For Si (Cmcm), I look for the strain along [010] under uniaxial stress at which the volume per atom comes to 21.84 Å³, within 0.02 Å³, using SCC-DFTB in DFTB+. I can run the calculations at -3.6, -2.4, -1.2 and 0 % and at no other settings.

The first result, at 0 %, is 21.99 Å³. So far the value comes out too high. I choose −2.4 % next because stretching a crystal usually gives it more volume, and it gives 21.71 Å³.

Going by a straight line through the last two points, the target lies at about −1.3 %. So I take −1.2 %, the nearest setting, which gives 21.85 Å³. This meets the target 21.84 Å³ within the tolerance, so no further runs are needed.